Goal: find the pressure at which the volume per atom of Cd3Hg2Te5 (R3m) reaches 35.149 Å³, within 0.070 Å³. Calculations with PET-OMat-S in UPET 0.3.1 answer this. We can run at 0, 0.5, 1 and 1.5 GPa, nothing in between.

A first calculation at 0 GPa yields 36.627 Å³. Next run: 0.5 GPa, chosen because the value is too high and pressure lowers the volume per atom. It gives 36.096 Å³. Following a straight line through the last two runs, about 1.39 GPa should hit the target. At 1.5 GPa, the nearest setting available, the result is 35.181 Å³. The search ends with this run, as the result lies within the tolerance.

Table of these runs, chronological:

| pressure (GPa) | volume per atom (Å³) |
|---|---|
| 0 | 36.627 |
| 0.5 | 36.096 |
| 1.5 | 35.181 |